I want to find, among 14 films that contain gallium, one with an electron affinity of 4.6 eV, within 0.1 eV. I compute the candidates one after another with r2SCAN in VASP 6.6.1. I took the crystal structures from a previous relaxation with PBEsol.

Earlier calculations give the following band gap for the candidates.

| candidate | crystal structure | film | band gap (eV) |
|---|---|---|---|
| NaGaTe2(101) | I4/mcm | 10.4 Å | 1.2 |
| LiGaO2(001) | I4_1/amd | 8.5 Å | 2.1 |
| GaInSbP(11-20) | P3m1 | 6.3 Å | 0.4 |
| Ga2AsN(11-20) | R3m | 5.4 Å | 0.6 |
| NbGaO4(110) | C2/m | 7.2 Å | 4.0 |
| Al4GaAs5(100) | I-4 | 13.5 Å | 0.7 |
| Al3GaSb3P(010) | Cm | 10.6 Å | 0.7 |
| GaInBiAs(11-20) | R3m | 4.4 Å | 1.3 |
| Sc2GaN3(010) | Immm | 8.9 Å | 1.3 |
| Al3Ga2AsP4(010) | Cm | 7.8 Å | 1.5 |
| Y2AlGaN4(010) | Cm | 7.0 Å | 1.9 |
| Ba9GaIn2N9(0001) | – | 8 Å, In at the surface | 0.9 |
| Ga2AsP(11-20) | R3m | 3.9 Å | 2.0 |
| Al3GaS6(010) | Cm | 5.4 Å | 2.2 |

For films that contain gallium, earlier results show the band gap and the electron affinity mostly moving in opposite directions: a larger band gap, a smaller electron affinity. I choose the candidates with this in mind.

1. Run 1: NaGaTe2(101), with an electron affinity of 4.0 eV.
2. With the result below the target, I go to a smaller band gap and calculate Ga2AsN(11-20) (0.6 eV). It gives 4.5 eV.

The result is close enough to 4.6 eV, so this crystal is my answer.